The search concerns which of 11 films that contain tellurium has an ionisation energy of 5.31 eV to within 0.03 eV. Candidates are evaluated one by one using PBEsol in SIESTA.

For each candidate, the band gap obtained in earlier calculations is summarised in the table below.

\begin{tabular}{lrrr}
\hline
candidate & crystal structure & film & band gap (eV) \\
\hline
ScCoTe(110) & half-Heusler & 8.4 Å & 0.193 \\
ZrPtSn2Te8(110) & – & 11 Å, Zr at the surface & 0.244 \\
MgCdTe2(11-20) & R3m & 4.6 Å & 2.576 \\
Ge2TeS(010) & Cm & 8.0 Å & 0.756 \\
Cd2TeSe(100) & P4/nmm & 4.2 Å & 0.688 \\
HgZnTe2(11-20) & P3m1 & 6.8 Å & 1.945 \\
TiPtSn2Te8(110) & – & 11 Å, Ti at the surface & 0.401 \\
HfPt2TeSe5(010) & Cm & 3.8 Å & 0.487 \\
HfPtSn2Te8(110) & – & 11 Å, Hf at the surface & 0.303 \\
Mg5Te2S3(100) & I-4m2 & 8.6 Å & 2.281 \\
GaCuTe2(11-20) & R-3m & 4.0 Å & 1.145 \\
\hline
\end{tabular}

Earlier results for films that contain tellurium show that a larger band gap mostly goes with a higher ionisation energy, and this trend is used to guide the choice of candidates.

For Cd2TeSe(100), chosen as the starting candidate, the ionisation energy is found to be 4.70 eV.

The value falls short of the target, so a candidate with a larger band gap is chosen. For GaCuTe2(11-20) (1.145 eV), 4.87 eV is obtained.

A straight line through the last two results places the target at a band gap of about 2.328 eV. Of the remaining candidates, Mg5Te2S3(100) (2.281 eV) lies closest and gives 5.47 eV.

The target is estimated at a band gap of about 1.978 eV by a straight line through the last two points, and HgZnTe2(11-20), with 1.945 eV, is the closest remaining choice. It gives 5.30 eV.

With this value, the target of 5.31 eV is reached, and this crystal was taken as the answer after four runs.